It is asked which of 12 crystals that contain tantalum has a band gap of 3.6 eV, within 0.2 eV. The band gap is calculated with HSE03 in VASP for one candidate at a time. Prior to these calculations, the structures had been relaxed with PBEsol.

The mean atomic mass of each candidate is already known and is listed in the table below.

| candidate | mean atomic mass (u) |
|---|---|
| TaCrO4 (I4_1md) | 49.49 |
| ScTaPb2O6 (Pmm2) | 73.63 |
| TaZnSbO6 (F-43m) | 51.56 |
| TaRuPb2O6 (Pmm2) | 79.24 |
| TaAg3Te2Se2 (Cmm2) | 114.71 |
| ScTaO4 (Pmn2_1) | 48.32 |
| KNaTa2O6 (Pmm2) | 52.00 |
| CaTaSbO6 (F-43m) | 48.75 |
| TaSbO5 (Amm2) | 54.67 |
| TaAgO3 (R-3c) | 67.36 |
| Cs4TaGaCl12 (R-3m) | 67.10 |
| TaSbO5 (Pmmm) | 54.67 |

The selection makes use of the observation, from earlier results for crystals that contain tantalum, that a higher mean atomic mass is mostly accompanied by a smaller band gap.

The first candidate is TaAg3Te2Se2, for which a band gap of 1.8 eV is obtained. Since the value falls short of the target, a candidate with a lower mean atomic mass is chosen, namely TaRuPb2O6 (79.24 u). The calculation yields 0.0 eV. For TaRuPb2O6, the result departs from the target instead of approaching it. The mean atomic mass therefore cannot be the sole guide, and the search goes on. A crystal with a lower mean atomic mass is needed because the last value is too low. The choice falls on ScTaO4 (mean atomic mass 48.32 u), which gives 5.5 eV. The value is too high. The next candidate is therefore ScTaPb2O6, whose mean atomic mass is higher, at 73.63 u, and for which 3.5 eV is obtained. The target of 3.6 eV is met within the tolerance, and the search among the crystals ends here.